We search 11 crystals that contain sulfur for a minimum direct gap of 3.027 eV, within 0.080 eV. Each candidate needs its own calculation. These use PW91 in FLEUR. These calculations start from structures relaxed with PBE.

The following table gives the known mean atomic mass of every candidate.

```json
[
  {"candidate": "Pb2SeS", "structure": "R-3m", "mean atomic mass (u)": 131.4},
  {"candidate": "Pb2TeS", "structure": "P4/mmm", "mean atomic mass (u)": 143.5},
  {"candidate": "CdPbSeS", "structure": "P3m1", "mean atomic mass (u)": 107.7},
  {"candidate": "MgCd2SeS2", "structure": "P3m1", "mean atomic mass (u)": 65.4},
  {"candidate": "Ge2TeS", "structure": "Pm", "mean atomic mass (u)": 76.2},
  {"candidate": "MgCdSeS", "structure": "Pmm2", "mean atomic mass (u)": 61.9},
  {"candidate": "KYS2", "structure": "R-3m", "mean atomic mass (u)": 48.0},
  {"candidate": "ZnSn2S3", "structure": "P3m1", "mean atomic mass (u)": 66.5},
  {"candidate": "Mg2ZnS3", "structure": "P3m1", "mean atomic mass (u)": 35.0},
  {"candidate": "ZnS", "structure": "P6_3mc", "mean atomic mass (u)": 48.7},
  {"candidate": "PbS", "structure": "rock salt", "mean atomic mass (u)": 119.6}
]
```

Earlier results for crystals that contain sulfur show a trend. Those with a higher mean atomic mass mostly have a smaller minimum direct gap. We use this to choose the next candidate.

1. CdPbSeS is calculated first. Its minimum direct gap is 1.444 eV.
2. Too low. We move to a lower mean atomic mass and choose KYS2 (48.0 u). The result is 3.038 eV.

This crystal meets the tolerance. The search ends after two runs.